**Crystals of space group C2/m screened for a target minimum direct gap**

Which of 12 crystals of space group C2/m has a minimum direct gap of 2.7 eV, within 0.2 eV? To answer this, the minimum direct gap was calculated for one candidate at a time with PBE in Quantum ESPRESSO.

Listed below is the mean nearest-neighbour distance for each candidate, as known from earlier calculations.

```json
[
  {"candidate": "Li2AlGaO4", "mean nearest-neighbour distance (Å)": 1.99},
  {"candidate": "ZnSiO3", "mean nearest-neighbour distance (Å)": 1.78},
  {"candidate": "Y6ScInN8", "mean nearest-neighbour distance (Å)": 2.39},
  {"candidate": "La4ZnPdO8", "mean nearest-neighbour distance (Å)": 2.16},
  {"candidate": "LiPS3", "mean nearest-neighbour distance (Å)": 2.15},
  {"candidate": "La4Y2O9", "mean nearest-neighbour distance (Å)": 2.33},
  {"candidate": "TaPb2SbS6", "mean nearest-neighbour distance (Å)": 2.57},
  {"candidate": "Y6ScGaN8", "mean nearest-neighbour distance (Å)": 2.36},
  {"candidate": "NaLi2Bi3S6", "mean nearest-neighbour distance (Å)": 2.77},
  {"candidate": "Pb5TeS4", "mean nearest-neighbour distance (Å)": 2.99},
  {"candidate": "Hf3TiO8", "mean nearest-neighbour distance (Å)": 2.03},
  {"candidate": "HfSiO4", "mean nearest-neighbour distance (Å)": 1.84}
]
```

Since, for crystals of space group C2/m, a larger mean nearest-neighbour distance has mostly been found together with a smaller minimum direct gap, this trend served as a guide for the choice. To begin, Y6ScInN8 is taken, giving a minimum direct gap of 0.8 eV. Below target. Next is Li2AlGaO4, chosen for its smaller mean nearest-neighbour distance (1.99 Å), with the result 4.8 eV. A linear estimate from the last two results places the target near a mean nearest-neighbour distance of 2.20 Å, so La4ZnPdO8, at 2.16 Å the closest among those left, is calculated next. It yields 1.2 eV. Since the value falls short, a candidate with a smaller mean nearest-neighbour distance comes next. That is Hf3TiO8 (2.03 Å), which gives 2.5 eV. Because this result lies within the tolerance, this crystal is the one sought, identified after four runs.